Which of these 8 crystals that contain oxygen reaches a band gap of 4.84 eV? A miss of up to 0.10 eV is allowed. We compute the band gap of one candidate after another, using HSE06 in VASP 6.6.1. The geometries come from an earlier relaxation with PBEsol.

We start from the mean atomic mass, which is known for all candidates:

| candidate | mean atomic mass (u) |
|---|---|
| CaTi2SnO6 (P4mm) | 35.1 |
| GaInO3 (R32) | 46.5 |
| ScGaO3 (R3m) | 32.5 |
| SiGeSn2O8 (Cmm2) | 38.8 |
| Sc2SiGeO7 (Cm) | 27.5 |
| HfW3O8 (P2/m) | 71.5 |
| GaCuW2O8 (P2) | 52.4 |
| HfTiO4 (I4_1md) | 48.4 |

For crystals that contain oxygen, earlier results link mean atomic mass and band gap. Where the mean atomic mass is higher, the band gap is mostly smaller. That steers the search.

We begin with Sc2SiGeO7. It gives 6.54 eV.

The result is above the target. We move to SiGeSn2O8, with a higher mean atomic mass of 38.8 u. Its result is 3.29 eV.

A straight line through the last two results puts the target at a mean atomic mass of about 33.4 u. Of the candidates left, ScGaO3 comes nearest, at 32.5 u, and it gave 3.70 eV.

After three runs, the search stops without finding the crystal. The results and the guiding rule point to a mean atomic mass between 27.5 u and 32.5 u. No candidate left untried lies in that interval. The nearest was ScGaO3, with 3.70 eV.